### Finding the biaxial strain in the (0001) plane that gives ZnTe (wurtzite) a chosen volume per atom

The question here is at which biaxial strain in the (0001) plane the volume per atom of ZnTe (wurtzite) reaches 28.122 Å³, within 0.100 Å³. We answer it with PBEsol calculations in Quantum ESPRESSO. The list of possible settings is short: -1.2, 0, +1.2 and +2.4 %. Nothing outside that list can be run.

The first run is at +2.4 %, and it gives 28.911 Å³.

Here the physics tells us where to go: stretching a crystal usually gives it more volume. Our value is too high, so we step to 0 % and get 27.932 Å³.

We know the answer lies somewhere between 0 % and +2.4 %. So we pick +1.2 % in that range and get 28.419 Å³.

So the search ends without a setting that works. The results for 0 % and +1.2 % sit on either side of 28.122 Å³, and each is outside the tolerance. Of the two, 0 % comes closest, with 27.932 Å³. Drawing a straight line between them, we would reach the target at roughly +0.5 %.